# Finding a crystal with a given density among crystals that contain arsenic

Using VASP with PBE, the density was computed candidate by candidate to find which of 14 crystals that contain arsenic comes to 3.295 g/cm³ within 0.090 g/cm³. Each candidate's mean atomic mass, known before the search, is shown below.

```json
[
  {"candidate": "AlGaAsP3 (Imm2)", "mean atomic mass (u)": 44.09},
  {"candidate": "TiGeAs2O (P2_1)", "mean atomic mass (u)": 57.27},
  {"candidate": "Al2Ga3SbAs3P (Cm)", "mean atomic mass (u)": 64.06},
  {"candidate": "Ca4Cd4As3PCl4 (P-6m2)", "mean atomic mass (u)": 62.97},
  {"candidate": "Al2Ga2InAs5 (R3m)", "mean atomic mass (u)": 68.28},
  {"candidate": "B5Sb3As8 (Pm)", "mean atomic mass (u)": 63.67},
  {"candidate": "AlGa4InAs6 (C222)", "mean atomic mass (u)": 72.52},
  {"candidate": "Sn4AsP3 (Pm-3m)", "mean atomic mass (u)": 80.34},
  {"candidate": "In8Sb4AsP3 (P3m1)", "mean atomic mass (u)": 98.34},
  {"candidate": "Ba3Zn3AsPTeO14 (P3)", "mean atomic mass (u)": 46.33},
  {"candidate": "MoAs (Pnma)", "mean atomic mass (u)": 85.44},
  {"candidate": "Al2In3SbAs4 (R3m)", "mean atomic mass (u)": 81.99},
  {"candidate": "Ga3SbAsP (Imm2)", "mean atomic mass (u)": 72.80},
  {"candidate": "AlIn4Sb4As (Imm2)", "mean atomic mass (u)": 104.82}
]
```

The choice of candidates was guided by earlier results for crystals that contain arsenic, in which those with a higher mean atomic mass mostly show a higher density.

1. The first candidate is Al2Ga2InAs5, with a calculated density of 4.575 g/cm³.
2. Too high. A crystal with a lower mean atomic mass is chosen, Ba3Zn3AsPTeO14 (46.33 u), and gives 5.006 g/cm³.
3. With Ba3Zn3AsPTeO14, the result departs from the target instead of approaching it, so the mean atomic mass cannot be the only factor. As the value is above the target, AlGaAsP3 is chosen next for its lower mean atomic mass of 44.09 u, and it gives 3.281 g/cm³.

Hence this crystal is the one being looked for, and no further candidates need to be examined.